Our aim is a density of 4.07 g/cm³ for SiGe (Pmma), within 0.01 g/cm³. The setting to vary is the pressure, and each run is a SevenNet-l3i5 calculation in SevenNet 0.13.0. Runs can be done at 0, 1.5, 3 and 6 GPa, but not at any setting in between or beyond.

A first calculation at 0 GPa yields 3.82 g/cm³. The current result is too low. Given that pressure raises the density, the setting 1.5 GPa is the sensible next step, and it yields 3.89 g/cm³. A linear estimate from the last two runs points to about 5.4 GPa. We use 6 GPa, the nearest setting we can run, and obtain 4.07 g/cm³. That meets the target of 4.07 g/cm³. The search is complete after three runs.